### Choosing the biaxial strain in the (0001) plane that gives GaAlAs2 (P3m1) a target mean nearest-neighbour distance

Using UPET and PET-OMat-S, we search for the biaxial strain in the (0001) plane at which GaAlAs2 (P3m1) reaches a mean nearest-neighbour distance of 2.5025 Å within 0.0008 Å. Calculations are available only at the following settings: 0, +1.5, +3 and +4.5 %.

To start, we try 0 %, which gives 2.4840 Å.

The value so far is too low. Because stretching a crystal usually moves its atoms apart, the next setting should lie on the side this indicates, so we try +3 %. It gives 2.5022 Å. That value lies close enough to the target of 2.5025 Å, and the search stops after two runs.